The 11 candidates are crystals of four elements, and the aim is a mean nearest-neighbour distance of 1.95 Å within 0.02 Å. Calculations use PBEsol in Quantum ESPRESSO, one candidate per run.

Known in advance for all candidates is the mean atomic mass, given in the following table.

```
candidate           mean atomic mass (u)
Sr2TaBiO6 (P2_1/c)                 66.12
Mn2Ni4AuSi (R-3m)                  71.21
AlSb3AsN3 (P3m1)                   63.65
YScIn4N6 (Cm)                      56.43
Sr2ZrSnO6 (Pmm2)                   48.12
ZnGeAsP (P3m1)                     60.98
ScAl4BN6 (P3m1)                    20.64
AuHgPbSb2 (Cm)                    169.66
SrPbNF (R3m)                       81.96
La4H2N3F (P2/m)                    61.87
CsAlSiO4 (P1)                      36.00
```

The choice was guided by earlier results for crystals of four elements: where the mean atomic mass is higher, the mean nearest-neighbour distance is mostly larger as well.

The search starts with AlSb3AsN3, for which a mean nearest-neighbour distance of 2.22 Å is obtained. Since the last value exceeds the target, a candidate with a lower mean atomic mass is chosen. ScAl4BN6 (20.64 u) gives 1.82 Å. A straight line through the last two results puts the target at a mean atomic mass of about 34.62 u. Of those left, CsAlSiO4 comes nearest (36.00 u) and gives 1.83 Å. Too low. Next comes Sr2ZrSnO6, whose mean atomic mass is higher (48.12 u). Result: 2.18 Å. Result of the search: no match. The mean atomic mass of the wanted crystal is bounded by the results so far and by the search rule to the range from 36.00 u to 48.12 u. The untried candidates include no crystal in this range. The closest value, 1.83 Å, was obtained for CsAlSiO4.